# Locating the biaxial strain in the (001) plane at which InF3 (ReO3 type) reaches a set minimum direct gap

Question: at which biaxial strain in the (001) plane does the minimum direct gap of InF3 (ReO3 type) reach 7.035 eV, within 0.020 eV? We answer it with calculations using HSE06@PBE in GPAW. Structure relaxation was done separately, with r2SCAN. The available settings are -3.6, -2.4, -1.2 and 0 %. There are no runs at any other setting.

The first run is at 0 % and gives 6.809 eV. We started at one end of the settings and landed too low. So the search continues on the only side left, with -1.2 %, giving 6.926 eV.

Draw a straight line through the last two points: it hits the target near -2.3 %. We take -2.4 %, the closest setting, and get 7.028 eV. That is close enough to 7.035 eV, within the tolerance, so the search ends after three runs.

Written out in one place, the runs above in the order they were made:

```
strain (%)  minimum direct gap (eV)
0                             6.809
-1.2                          6.926
-2.4                          7.028
```